# Selecting among crystals that contain molybdenum by maximum zone-centre phonon frequency without LO shift

Which of the 15 crystals that contain molybdenum has a maximum zone-centre phonon frequency without LO shift of 663.1 cm⁻¹? A result within 10.0 cm⁻¹ is accepted, and the maximum zone-centre phonon frequency without LO shift is obtained for each candidate separately from PBE+D3(BJ) calculations in VASP.

For each candidate, the bulk modulus has been calculated previously. These values are collected in the table.

| candidate | bulk modulus (GPa) |
|---|---|
| WMoTe2S2 (Cm) | 62 |
| W3MoTe2Se6 (Pmm2) | 54 |
| MoSe2 (R3m) | 56 |
| WMoP2Cl2 (P-6m2) | 68 |
| Mo2SeS3 (P3m1) | 61 |
| WMoSe2S2 (P3m1) | 61 |
| MoPBr (P6_3mc) | 64 |
| WMoO4 (Cm) | 106 |
| TaMoSe2S2 (P-6m2) | 57 |
| W2Mo2SeS7 (Pm) | 62 |
| WMoS2O2 (P-6m2) | 81 |
| MoSeS (P6_3mc) | 60 |
| MoAsF (R3m) | 56 |
| MoS2 (R3m) | 63 |
| TaMoS4 (P-6m2) | 61 |

The selection is guided by earlier results for crystals that contain molybdenum, in which a higher bulk modulus mostly accompanies a higher maximum zone-centre phonon frequency without LO shift. The first candidate is MoSe2, and its maximum zone-centre phonon frequency without LO shift is found to be 346.1 cm⁻¹. A value below the target calls for a crystal with a higher bulk modulus. The choice falls on WMoO4 (106 GPa), which yields 709.6 cm⁻¹. This is too high, so a crystal with a lower bulk modulus is taken next: WMoS2O2, whose bulk modulus is 81 GPa. It gives 663.1 cm⁻¹. For WMoS2O2, a value of 663.1 cm⁻¹ is found, which meets the target. The search is therefore complete after three runs.